From a set of 10 crystals of two elements, a crystal with a volume per atom of 21.75 Å³, within 0.80 Å³, is to be found by successive PBEsol+rVV10 calculations with VASP.

The following table gives the mean atomic mass of each candidate, which is known in advance.

```
candidate    structure  mean atomic mass (u)
MoSe2         P6_3/mmc                 84.63
BeTe       zinc blende                 68.31
CaO             I4_1md                 28.04
GaF        zinc blende                 44.36
MgB2       cubic Laves                 15.31
TiSe2        CdI2 type                 68.60
GeI2         CdI2 type                108.81
BN         zinc blende                 12.41
Ni2Si         P6_3/mmc                 48.49
YSb          rock salt                105.33
```

The choice of candidates is guided by earlier results for crystals of two elements, in which those with a higher mean atomic mass mostly show a larger volume per atom. GeI2 is calculated first and gives 34.08 Å³. Since this result is too high, a crystal with a lower mean atomic mass is selected next: BeTe, with 68.31 u, which gives 22.01 Å³. This result is within the tolerance, so this crystal was identified as the one sought.